## Tuning the mean nearest-neighbour distance of SiC (wurtzite) by biaxial strain in the (10-10) plane

Calculations (PBEsol, GPAW 26.7.0) are used to find at which biaxial strain in the (10-10) plane the mean nearest-neighbour distance of SiC (wurtzite) equals 1.8909 Å, to within 0.0010 Å. Calculations can be carried out at -1.2, 0, +1.2 and +2.4 % and at no other settings.

The search begins at 0 %, which gives 1.8867 Å. Because stretching a crystal usually moves its atoms apart, and the value obtained so far is too low, the search was moved to +2.4 %. This run gave 1.8953 Å.

By a straight line through the two latest results, the target lies at about +1.2 %. The run at +1.2 %, nearest to it, gives 1.8913 Å. The value is within the tolerance, and the search was stopped here, after three runs.

All runs are collected below in the order performed.

| strain (%) | mean nearest-neighbour distance (Å) |
|---|---|
| 0 | 1.8867 |
| 2.4 | 1.8953 |
| 1.2 | 1.8913 |